**Search for the pressure that gives Sr2HfSnO6 (Fm-3m) a target band gap**

The question is at which pressure the band gap of Sr2HfSnO6 (Fm-3m) reaches 3.58 eV, within 0.03 eV. Calculations with PBE in SIESTA 5.4.2 answer it. Runs are possible only at the following settings: 0, 2, 4 and 6 GPa.

The first run is made at 6 GPa. It gives 3.93 eV. The first run used a setting at one end of the range. Its result was too high. Only settings on one side now remain. The next run uses 4 GPa. It gives 3.80 eV. A linear estimate from the last two runs gives about 0.6 GPa. The closest setting available is 0 GPa. The run there gives 3.52 eV. One result is above the target and one below, at 0 GPa and 4 GPa. The next setting, 2 GPa, lies between them. It gives 3.67 eV. Between 0 GPa and 2 GPa there is no further setting. Their results enclose the target of 3.58 eV. Each result is outside the tolerance. The nearest is 0 GPa. It gives 3.52 eV. The target would be reached at about 0.8 GPa on a straight line.